## Matching a required transverse speed of sound within crystals of three elements

This memo records a search among 10 crystals of three elements for a transverse speed of sound of 5.11 km/s within 0.06 km/s, calculating one candidate at a time with PBEsol+D3(BJ) in SIESTA 5.4.2.

Known mean atomic mass for all candidates:

```
candidate,structure,mean atomic mass (u)
Al3As2P,Imm2,43.63
ZnSnO3,R32,46.42
HgCdSe2,P-4m2,117.74
Zn4SeS3,P-43m,54.58
Al5As2P3,I-4m2,37.77
AlInO3,R3c,37.96
Ga3As2P,P3m1,65.00
AlInP2,P3m1,50.94
Ca2MgO3,P-3m1,25.41
InAlN2,P3m1,42.45
```

Earlier results for crystals of three elements show that a higher mean atomic mass mostly goes with a lower transverse speed of sound. This guides the choice among crystals of three elements.

The first candidate is InAlN2, with a transverse speed of sound of 3.66 km/s. To raise the value, a crystal with a lower mean atomic mass is taken: Ca2MgO3, at 25.41 u. Its result is 5.08 km/s. The target of 5.11 km/s is met by this crystal, and the search stops here.